Which of 9 crystals of three elements has a minimum optical phonon frequency of 97 cm⁻¹, within 5 cm⁻¹? To find out, we run r2SCAN calculations in GPAW, one candidate per run.

So we start from what earlier calculations give for the volume per atom of each candidate:

```
candidate,structure,volume per atom (Å³)
TiAl6W,P4/mmm,15.17
LiMgHg,half-Heusler,21.28
SrHCl,P6_3/mmc,19.93
Hg2TeSe,R3m,32.60
LiAl2Ir,Heusler,13.58
Li3NbS4,P-43m,28.00
MgHg3Te4,P-43m,35.10
Si3Ge4Sn,Pmm2,23.03
Pb3Se2S,P-3m1,28.40
```

Going by earlier results for crystals of three elements, those whose volume per atom is larger mostly have a minimum optical phonon frequency that is lower. That steers the next pick.

We start with MgHg3Te4, whose minimum optical phonon frequency comes out as 19 cm⁻¹. This undershoots. The search turns to Li3NbS4, whose volume per atom is smaller at 28.00 Å³. The result is 94 cm⁻¹. So this is the crystal we were looking for.